### Matching a wanted minimum direct gap within crystals of space group P2_1/m

To find which of 13 crystals of space group P2_1/m reaches a minimum direct gap of 2.650 eV within 0.100 eV, the candidates are calculated in turn with rev-vdW-DF2 in VASP.

For all candidates, the mean atomic mass is available before the search begins. The values are as follows.

```
candidate  mean atomic mass (u)
MoSnO5                    42.09
Sn3SO6                    48.42
Sn2PbO3                   82.10
HfS2                      80.87
SnPb2O3                   96.85
ScHO2                     19.49
CdSnO2                    65.78
Ge4Te2SeS                 82.09
Ge3SO6                    34.59
ZrS3                      46.85
Sn2TeSe                  111.00
Cd3SO6                    46.53
GeSnTeSe                  99.48
```

Previous results for crystals of space group P2_1/m point to a common trend, in which candidates with a higher mean atomic mass mostly have a smaller minimum direct gap. This trend is used to pick the next candidate.

The first candidate is Ge3SO6, with a calculated minimum direct gap of 3.298 eV.

To bring the value down, the next candidate should have a higher mean atomic mass. The choice is Sn3SO6, at 48.42 u, which gives 2.387 eV.

By a straight line through the two latest results, the target lies near a mean atomic mass of 44.43 u. So next is Cd3SO6, at 46.53 u: 0.211 eV.

The result for Cd3SO6 moved away from the target, against the rule of thumb, so the mean atomic mass is not all that decides the outcome. The search continues. Because the value is too low, the search turns to MoSnO5, which has a lower mean atomic mass (42.09 u). The calculation gives 2.634 eV.

With this result inside the tolerance, the crystal is identified, and the workflow stops after four runs.